### Density of states near the Fermi level of ZrNi4As2 (P4_2/mnm) versus thickness of a film with (001) faces: search for a target value

The aim is to find the thickness of a film with (001) faces at which the density of states near the Fermi level of ZrNi4As2 (P4_2/mnm) reaches 0.818 states/eV per atom, within 0.002 states/eV per atom. Calculations with PBEsol in VASP are used. Calculations are available only at 3.7, 5.6, 7.4 and 9.3 Å.

A first run at 5.6 Å gives 0.868 states/eV per atom. The result exceeds the target, but one run cannot show the direction. A second run, at 3.7 Å, yields 0.999 states/eV per atom. The direction was wrong. A run on the other side, at 7.4 Å, gives 0.819 states/eV per atom. This is within tolerance of the target, 0.818 states/eV per atom, and the search ends after three runs.